Which of the 10 crystals of space group I422 has a maximum zone-centre phonon frequency without LO shift of 193.0 cm⁻¹, within 6.0 cm⁻¹? We calculate the maximum zone-centre phonon frequency without LO shift of one candidate after another with PBEsol in the unnamed code. Each candidate has already had its volume per atom calculated, and these earlier results are summarised below.

\begin{tabular}{lr}
\hline
candidate & volume per atom (Å³) \\
\hline
Ga4CuIr & 15.222 \\
ZnAl4Ni & 14.568 \\
Al4CuRu & 15.059 \\
Al4CuRh & 14.865 \\
CuPt4Ir & 14.988 \\
KNaAl2Te4 & 29.582 \\
KNaGa2Te4 & 29.331 \\
Al4CuIr & 14.995 \\
In4CuAg & 20.438 \\
SrCaO4 & 12.367 \\
\hline
\end{tabular}

Since earlier results for crystals of space group I422 show that a larger volume per atom mostly comes with a lower maximum zone-centre phonon frequency without LO shift, we choose the next candidate with this in mind.

ZnAl4Ni is calculated first, and its maximum zone-centre phonon frequency without LO shift is 334.9 cm⁻¹.

The value is too high. A larger volume per atom should help, so we take In4CuAg, whose volume per atom is 20.438 Å³, and obtain 191.5 cm⁻¹.

This crystal satisfies the target of 193.0 cm⁻¹, which ends the search.